### A worked example: the mean nearest-neighbour distance of TiRu (CsCl type) as a function of the strain along [001] under uniaxial stress

Here we want to know what strain along [001] under uniaxial stress brings the mean nearest-neighbour distance of TiRu (CsCl type) to 2.651 Å, within a tolerance of 0.001 Å. Each step is a calculation with PBEsol using Quantum ESPRESSO. For this question, the allowed settings are 0, +1, +2 and +3 %. A run at any other setting is not possible.

To begin, a run at 0 % yields 2.637 Å.

So far the value is too low. Since stretching a crystal usually moves its atoms apart, the next setting should lie on the side this points to, so we try +2 %. It gives 2.646 Å.

From the last two runs, a linear estimate puts the target at roughly +3.1 %. We take +3 %, the nearest available setting, and obtain 2.651 Å.

Here the result matches the target of 2.651 Å within the tolerance, and the search ends.